The question here is which volume per atom gives AuRu (CsCl type) a pressure of 7 GPa, within 1 GPa, and we settled it with PBE calculations in the unnamed code. Calculations are available only at 14.959, 15.215, 15.532 and 16.8 Å³, so the answer is limited to these settings.

Starting at 16.8 Å³, we obtain −10 GPa. It is known that a smaller volume means a higher pressure. As the value so far is too low, the search turned to 15.532 Å³, where the result was 5 GPa. The last two runs, joined by a straight line, suggest roughly 15.36 Å³, and the nearest setting we could use, 15.215 Å³, yields 10 GPa. No setting meets the tolerance. The target of 7 GPa lies between the results at the neighbouring settings 15.215 Å³ and 15.532 Å³, but neither is close enough. The nearest is 15.532 Å³, with 5 GPa, and a straight line between the two results reaches the target at about 15.41 Å³.